## Finding a crystal with a given product of resistivity and mean free path among crystals of two elements

The question here is which of 10 crystals of two elements has a product of resistivity and mean free path of 10.03 ×10⁻¹⁶ Ω m², to within 0.50 ×10⁻¹⁶ Ω m². We calculate the product of resistivity and mean free path for one candidate at a time with PBEsol in VASP. The geometries used here come from an earlier relaxation with PBE. We already have the Fermi velocities of all the candidates from earlier work:

```
candidate         mean Fermi velocity (×10⁵ m/s)
NbMo (CsCl type)                             8.3
NbIr (P4/mmm)                                6.1
HfH2 (I4/mmm)                                4.7
TiH2 (I4/mmm)                                2.2
NbRh (P4/mmm)                                5.9
YCu (CsCl type)                              5.8
ZrH2 (I4/mmm)                                4.2
ZnCu (CsCl type)                            12.8
CuPd (CsCl type)                             3.6
Pt2Si (I4/mmm)                              10.4
```

Previous results for crystals of two elements point to a trend: a higher Fermi velocity mostly comes with a smaller product of resistivity and mean free path. The search follows this trend.

For ZrH2, the first candidate, the calculated product of resistivity and mean free path is 19.54 ×10⁻¹⁶ Ω m². The result is too high. Choosing a higher Fermi velocity, we take Pt2Si, whose Fermi velocity is 10.4 ×10⁵ m/s, and get 11.28 ×10⁻¹⁶ Ω m². Too high, then, so we look for a higher Fermi velocity and pick ZnCu (12.8 ×10⁵ m/s). The result is 7.23 ×10⁻¹⁶ Ω m². The results gathered so far, together with the search rule, narrow the Fermi velocity of the wanted crystal to between 10.4 ×10⁵ m/s and 12.8 ×10⁵ m/s. As there are no untried candidates in that range, the search ends here. The closest we got was Pt2Si's value of 11.28 ×10⁻¹⁶ Ω m².